Strain along [0001] under uniaxial stress and the mean nearest-neighbour distance of CoPd (R-3m)

At which strain along [0001] under uniaxial stress does the mean nearest-neighbour distance of CoPd (R-3m) reach 2.5890 Å, within 0.0020 Å? Calculations with PBEsol in VASP answer this question. Runs are restricted to -1, 0, +1 and +2 %, and no intermediate settings can be computed.

At 0 %, the first run gives 2.6050 Å. Because stretching a crystal usually moves its atoms apart, a value that is too high calls for a move toward -1 %. The run there gives 2.5901 Å. This lies within the tolerance, and the search ends here.